Our goal is a Debye temperature of 682 K, within 10 K, and the candidates are 8 crystals that contain tantalum. Each is calculated separately with r2SCAN using the unnamed code. From earlier calculations, we know the mean nearest-neighbour distance of each candidate. The values are collected in the table below.

| candidate | structure | mean nearest-neighbour distance (Å) |
|---|---|---|
| TaNbCN | Pmm2 | 2.241 |
| Ta2VN3 | P-6m2 | 2.161 |
| Ba2ZrTaO6 | Fm-3m | 2.216 |
| TaWMo2 | Cmm2 | 2.723 |
| Zr2TaNbN4 | P-6m2 | 2.227 |
| Ta8Ni3Pt | P422 | 2.556 |
| TiTaAlW | F-43m | 2.763 |
| Zr2HfTaN4 | P-6m2 | 2.242 |

In earlier results for crystals that contain tantalum, a larger mean nearest-neighbour distance has mostly been accompanied by a lower Debye temperature. We use this trend to decide which of the candidates to examine. Taking TiTaAlW first, we obtain 311 K. Since the value lies below the target, we turn to a crystal with a smaller mean nearest-neighbour distance, namely Ta2VN3 with 2.161 Å, and obtain 686 K. Because this result meets the target of 682 K within the tolerance, this crystal is the one the search was after.